## Crystals that contain zinc: search for a given maximum zone-centre phonon frequency without LO shift

Among 14 crystals that contain zinc, we looked for a maximum zone-centre phonon frequency without LO shift of 279.46 cm⁻¹ to within 20.00 cm⁻¹, calculating one candidate at a time with PBE in VASP 6.6.1.

From earlier calculations we had the following values of mean nearest-neighbour distance for the candidates.

```
candidate  structure  mean nearest-neighbour distance (Å)
Zn2NiPd         Pmmm                               2.5781
ScZnInO4         R3m                               2.0553
MgZnSn2O6         R3                               2.0601
ZnBeO2         I-42d                               1.7559
ZnCdO2        P4/mmm                               2.2939
ZnHg2Se3          C2                               2.5175
Mg4ZnS5         C2/m                               2.5872
Y2ZnSe4       spinel                               2.6258
LaZnPO        P4/nmm                               2.4363
ZnSnN2          R-3m                               2.2488
TiZn2Ni      Heusler                               2.6039
ZnHg4Te5       I-4m2                               2.8267
ZnGeN2          R-3m                               2.1016
Zn6Se5S           Cm                               2.4411
```

Earlier results had shown that, for crystals that contain zinc, the mean nearest-neighbour distance and maximum zone-centre phonon frequency without LO shift mostly move in opposite directions, a larger mean nearest-neighbour distance going with a lower maximum zone-centre phonon frequency without LO shift. This informed the choice. We started with ZnSnN2, which gave 528.24 cm⁻¹. The value was above the target. We moved to a larger mean nearest-neighbour distance and took Y2ZnSe4 (2.6258 Å), which gave 229.25 cm⁻¹. Following a straight line through the last two points, we aimed for a mean nearest-neighbour distance of about 2.5625 Å. The nearest remaining crystal, Zn2NiPd at 2.5781 Å, gave 222.22 cm⁻¹. The result for Zn2NiPd moved away from the target, against the rule of thumb, so the mean nearest-neighbour distance was not all that counted. The search went on. Since the result was too low, we chose ZnHg2Se3, with a smaller mean nearest-neighbour distance (2.5175 Å). Its result was 224.27 cm⁻¹. The value was below the target. We moved to a smaller mean nearest-neighbour distance and took LaZnPO (2.4363 Å), which gave 436.09 cm⁻¹. A linear estimate gave about 2.4963 Å for the mean nearest-neighbour distance. The closest candidate left was Zn6Se5S, with 2.4411 Å, and it came out at 279.51 cm⁻¹. This crystal met 279.46 cm⁻¹, which ended the search after six runs.